The question here is at which shear strain between [110] and [001] the mean nearest-neighbour distance of NaLaTi2O6 (I-42m) reaches 2.0024 Å, within 0.0020 Å. We answer it with SevenNet-0 calculations in SevenNet 0.13.0. Calculations are possible at 0, +1.5, +3 and +4.5 %, and at no other settings.

Running at +1.5 % first, we obtain 2.0118 Å. Too high so far. A second run at +3 % will show which direction to take, and it gives 2.0065 Å. From the last two runs, a linear estimate lands at about +4.2 %. The closest setting we have is +4.5 %. There the value is 2.0013 Å. Since the value is within the tolerance, the workflow stops at this point.